At which share of Sc replaced by In does ScN (rock salt) reach a density of 6.353 g/cm³, within 0.200 g/cm³? This is determined by calculations with PBE in the unnamed code. Runs exist for 0, 25, 50, 75 and 100 % only. Other settings are not covered.

Starting value: 7.287 g/cm³ at 75 %.

Too high. To find the direction, the next run is made at 50 %, giving 6.334 g/cm³.

The result matches 6.353 g/cm³ within the tolerance. The search ends after two runs.

The interpolated setting for exactly 6.353 g/cm³ is about 50.5 %.